A search of films with (10-11) faces for a chosen net spin moment per atom

This entry searches 9 films with (10-11) faces for one whose net spin moment per atom is 1.59 μB to within 0.03 μB. Candidates are calculated one after another with PBEsol, using GPAW 26.7.0. The following table gives, for each candidate, the density of states near the Fermi level obtained in earlier calculations.

```
candidate        crystal structure                     film  DOS within 0.2 eV of the Fermi level (states/eV per atom)
Co6Ir(10-11)                   R-3                    4.2 Å                                                       1.37
Fe2Ni(10-11)             CdI2 type                    4.0 Å                                                       1.09
HfFe6Ge6(10-11)             P6/mmm                    7.5 Å                                                       0.92
Fe4Sn3Pb(10-11)                  –   8 Å, Pb at the surface                                                       0.94
MnAl2B6(10-11)                   –  12 Å, Mn at the surface                                                       0.30
Fe2O3(10-11)                  R-3c                    7.8 Å                                                       0.64
Fe4GeSn3(10-11)                  –   8 Å, Ge at the surface                                                       0.89
InFe4Sn3(10-11)                  –   8 Å, In at the surface                                                       1.00
FeSn(10-11)                      –   8 Å, Sn at the surface                                                       0.92
```

Among films with (10-11) faces, a higher density of states near the Fermi level has generally gone together with a larger net spin moment per atom in earlier results, which helps to decide which candidate to try.

1. The crystal FeSn(10-11) comes first, and its net spin moment per atom turns out to be 1.05 μB.
2. To bring the result up, a crystal with a higher density of states near the Fermi level is needed, and Co6Ir(10-11), with a density of states near the Fermi level of 1.37 states/eV per atom, gives 1.61 μB.

This meets the target of 1.59 μB within the tolerance, so this crystal is the match, after two runs.